The aim is to find, among 8 crystals of space group Pmm2, one with an effective hole mass of 2.20 mₑ, to within 0.04 mₑ. Candidates are calculated one after another with LAK, using VASP 6.6.1.

Earlier calculations give the following values of band gap for the candidates.

| candidate | band gap (eV) |
|---|---|
| In3BAs2P2 | 0.468 |
| MgZn3S4 | 3.276 |
| SrPbPBr | 0.391 |
| KScTi2O6 | 3.451 |
| MgZn3Te4 | 1.987 |
| AlGa2InSb4 | 0.319 |
| MgZn3Se4 | 2.437 |
| SrCaAsI | 1.078 |

Among crystals of space group Pmm2, a larger band gap has mostly gone with a larger effective hole mass in earlier results. The search uses this to pick candidates.

For SrPbPBr, the first candidate, the result is 1.11 mₑ. Below the target. Next is MgZn3Se4, with a band gap of 2.437 eV, which is larger. The calculation gives 0.38 mₑ. The calculation for MgZn3Se4 moved away from the target. The band gap does not decide everything, and the search continues from here. Since the value lies below the target, we take KScTi2O6, whose band gap is larger at 3.451 eV. Its result is 2.21 mₑ. That matches the target 2.20 mₑ within the tolerance, and the search ends after three runs.